Finding the biaxial strain in the (0001) plane at which MgZnO2 (P3m1) reaches a target strain normal to the plane

The question is at which biaxial strain in the (0001) plane the strain normal to the plane of MgZnO2 (P3m1) reaches 1.1 %, within 0.2 %. We answer it with PBEsol calculations in VASP. Only -2, -1, +1 and +2 % are possible settings for a run here.

The first calculation is at -2 %, and it gives 2.2 %.

We are too high at the moment. We know that a crystal that is stretched in a plane usually gets thinner across it. That points to +1 %, which gives -1.2 %.

The linear estimate from the last two runs is about -1.0 %. The nearest setting we can use is -1 %: 1.1 %.

That is inside the tolerance. No further runs are needed.